Using PBEsol in the unnamed code, I searched for the share of O replaced by N at which YNbO4 (C2/c) has a lattice parameter a of 6.983 Å, to within 0.001 Å. The available runs cover 0, 3.12, 6.25 and 12.5 % and nothing in between.

I start at 3.12 % and get 6.989 Å. Since the result is too high and one point gives no direction, I add a run at 12.5 %. It gives 6.975 Å. Drawing a straight line through the last two results puts the target at about 7.1 %. At 6.25 %, the nearest setting I can use, the result is 6.983 Å. That is close enough, so no further runs were needed.